**Biaxial strain in the (001) plane as a control on the volume per atom of IrTe2 (C2/m)**

We ask at which biaxial strain in the (001) plane the volume per atom of IrTe2 (C2/m) reaches 24.054 Å³, within 0.030 Å³, and answer this with r2SCAN calculations in VASP 6.6.1. It should be kept in mind that the calculations were restricted to -1, 0, +1 and +2 %.

At +1 %, the initial run returns 24.466 Å³.

The current value is too high, and the physics offers a clear guide here: stretching a crystal usually gives it more volume. Following this, the search turns to 0 %, where the value is 24.253 Å³.

From a linear estimate based on the last two runs, the target should lie near -0.9 %. A run at the nearest available setting, -1 %, gives 24.049 Å³.

With the result now inside the tolerance, the search ends. It required three runs in all.